**Searching among crystals of space group R-3m for a crystal with a chosen volume per atom**

Which of 13 crystals of space group R-3m has a volume per atom of 11.5 Å³, to within 1.0 Å³? The volume per atom is calculated for one candidate after another with PBE in VASP 6.6.1.

The table gives the known mean atomic mass of every candidate.

\begin{tabular}{lr}
\hline
candidate & mean atomic mass (u) \\
\hline
CaNb & 66 \\
Bi4Te3 & 174 \\
In2TeBr4 & 97 \\
BaTa3O2 & 119 \\
Se2O & 58 \\
Al2GaN3 & 28 \\
Cd5O2 & 85 \\
Sb2Te4O & 110 \\
Zn4O & 56 \\
Al2As3 & 56 \\
Hf2TaO3 & 98 \\
Ba & 137 \\
NaH2 & 8 \\
\hline
\end{tabular}

For crystals of space group R-3m, earlier results indicate that volume per atom is mostly larger where mean atomic mass is higher. The search uses this to pick candidates.

A first calculation on Zn4O yields 13.6 Å³.

Since the result is too high, Al2GaN3 is chosen next for its lower mean atomic mass of 28 u, and it gives 11.5 Å³.

Being within the tolerance, this crystal concludes the search.